This entry searches 12 crystals that contain gallium for one with a Debye temperature of 227 K, allowing 10 K. I calculate candidates in turn with PET-OMat-S, using UPET 0.3.1. The following table shows the volume per atom of the candidates, as obtained in earlier calculations.

```
candidate	volume per atom (Å³)
YGaN2 (P-4m2)	14.953
Al3GaB2N6 (P31m)	9.096
AlGaTeS2 (Pmm2)	26.636
AlGaInSb3 (P6_3mc)	32.252
Li4GaBSb2 (R-3m)	17.285
MnGa2Ir (P4/mmm)	14.093
GaBP2 (P3m1)	16.013
ScAlGa2N4 (P-42m)	12.204
Al2Ga2SbAs3 (Cmm2)	25.237
GaIn2Sb2N (P3m1)	26.928
ZnGa4Ni (C2/m)	17.063
Al3GaIn2N6 (Cm)	12.447
```

For crystals that contain gallium, those whose volume per atom is larger have mostly had a Debye temperature that is lower, according to earlier results. That guides which candidate comes next. The first candidate is YGaN2, and its Debye temperature comes out as 351 K. Too high, so I pick Li4GaBSb2, whose volume per atom is larger at 17.285 Å³. Its result is 224 K. So this is the crystal that fits the target of 227 K. The search ends after two runs.